We vary the biaxial strain in the (111) plane for Si (diamond). The goal is a maximum zone-centre phonon frequency without LO shift of 489.2 cm⁻¹, within 0.7 cm⁻¹. The calculations use PBE in Quantum ESPRESSO. Settings in between cannot be run. The allowed settings are 0, +1.5, +3 and +4.5 %.

We begin with 0 %. This gives 503.2 cm⁻¹.

The first run was made at an extreme setting. Its result was too high. That leaves only the settings on one side. The next choice is +3 %, which gives 492.9 cm⁻¹.

Draw a straight line through the last two results. It meets the target near +4.1 %. The closest setting we can use is +4.5 %, which gives 489.1 cm⁻¹.

This result matches 489.2 cm⁻¹ within the tolerance. So the search is complete.